### Searching crystals of three elements for a given band gap

Target: band gap equal to 1.9 eV within 0.1 eV, among 10 crystals of three elements. Method TPSS, code VASP, one candidate per run. The structures had been relaxed with PBEsol beforehand.

The table lists the candidates and their mean atomic mass, which is known in advance.

```
candidate	mean atomic mass (u)
BiFeO3 (cubic perovskite)	62.6
VZn4N4 (P-43m)	40.9
LuAuSn (P6_3mc)	163.5
MgGeO3 (C2/m)	29.0
Zn2SeS (Cm)	60.4
AlInO3 (Cm)	38.0
ZnCuTe2 (P4/mmm)	96.0
GaAlAs2 (Cm)	61.6
SiGeO4 (I-4)	27.5
Co3NiSn2 (Amm2)	78.8
```

For crystals of three elements, previous results show a trend: higher mean atomic mass, mostly smaller band gap. The choice of candidates follows it.

First candidate: LuAuSn, with a band gap of 0.0 eV.

Too low, so next a crystal with a lower mean atomic mass: ZnCuTe2 (96.0 u), which gives 0.0 eV.

That is below target. Next is Zn2SeS, with a lower mean atomic mass of 60.4 u. Result: 1.9 eV.

This crystal meets the target within the tolerance. Total: three runs.